**Finding a crystal with a chosen formation energy among crystals of space group F222**

This part records a search among 14 crystals of space group F222 for a formation energy of -0.7511 eV/atom, within 0.0300 eV/atom. Each candidate was calculated on its own with PBE in VASP. Each candidate's mean nearest-neighbour distance is known from earlier calculations and is given in the following table.

| candidate | mean nearest-neighbour distance (Å) |
|---|---|
| Cd2CuAuPb2 | 2.910 |
| Cd2AgAuPb2 | 2.987 |
| SiGeO4 | 1.665 |
| NbMoSi2Ge2 | 2.579 |
| TiAl4Mo | 2.693 |
| HfTaSi4 | 2.595 |
| ZrTiSi4 | 2.606 |
| VNiSi2Ge2 | 2.636 |
| ZrTiSi2Ge2 | 2.655 |
| ZrHfSi4 | 2.651 |
| TiTaSi4 | 2.549 |
| TiNiSi4 | 2.539 |
| HfCoNiSi2 | 2.369 |
| HfTiSi4 | 2.597 |

The choice of candidates follows earlier results for crystals of space group F222: there, those whose mean nearest-neighbour distance is larger mostly have a formation energy that is higher as well. The first candidate was ZrHfSi4. Its formation energy came out as -0.5364 eV/atom. The value lies above the target, so I went on to TiTaSi4, whose mean nearest-neighbour distance is smaller (2.549 Å). It gave -0.5171 eV/atom. Here TiTaSi4 went the wrong way, contrary to the rule of thumb. Clearly more than the mean nearest-neighbour distance matters, and I went on from there. To bring the value down, I turned to a crystal with a smaller mean nearest-neighbour distance. That was HfCoNiSi2, at 2.369 Å, which gave -0.7440 eV/atom. Since this result is within the tolerance, I stopped here. This is the crystal the search was for.